Selection of a crystal from crystals that contain selenium by its effective electron mass

The question is which of 8 crystals that contain selenium has an effective electron mass of 0.139 mₑ, within 0.010 mₑ. The effective electron mass is calculated for one candidate at a time with AM05 in Elk. The structures used were not relaxed with the present method but had been relaxed earlier with PBEsol.

From earlier calculations, band gap is available for every candidate and is given in the table below.

| candidate | structure | band gap (eV) |
|---|---|---|
| Zn2SeS | P3m1 | 1.518 |
| SrSe | rock salt | 2.122 |
| ScPbSe2I | I-4m2 | 0.919 |
| ScSnSe2I | I-4m2 | 0.563 |
| Sr3SeO2 | P-3m1 | 1.586 |
| CaSe | rock salt | 1.924 |
| MgSe | rock salt | 1.821 |
| ZnSe | P6_3mc | 1.368 |

The choice was guided by a trend seen in earlier results for crystals that contain selenium: a larger band gap mostly comes with a larger effective electron mass.

The search begins with MgSe. Its effective electron mass comes out as 0.287 mₑ.

To bring the result down, ZnSe was tried, having a smaller band gap of 1.368 eV. It gives 0.101 mₑ.

A straight line through the last two results puts the target at a band gap of about 1.461 eV. Of the remaining candidates, Zn2SeS comes nearest (1.518 eV), and it gives 0.138 mₑ.

With the target of 0.139 mₑ matched within tolerance, the search ends at this crystal after three runs.